### Search over pressure for a wanted lattice parameter c of SrZrTi2O6 (P4/mmm)

This workflow looks for the pressure that brings the lattice parameter c of SrZrTi2O6 (P4/mmm) to 7.6138 Å, allowing a deviation of 0.0070 Å, and answers the question with MACE-MPA-0 calculations in MACE. No runs can be made between the listed settings, which are 0, 4, 8 and 12 GPa.

A first calculation at 0 GPa yields 7.7458 Å.
The value obtained so far is too high. Because pressure usually shortens the lattice parameters, the search moves to 8 GPa, which gives 7.6522 Å.
A straight line through the last two runs reaches the target at about 11.3 GPa. The nearest available setting is 12 GPa, which gives 7.6117 Å.
With this, the target of 7.6138 Å is met within the tolerance, and no further runs are needed.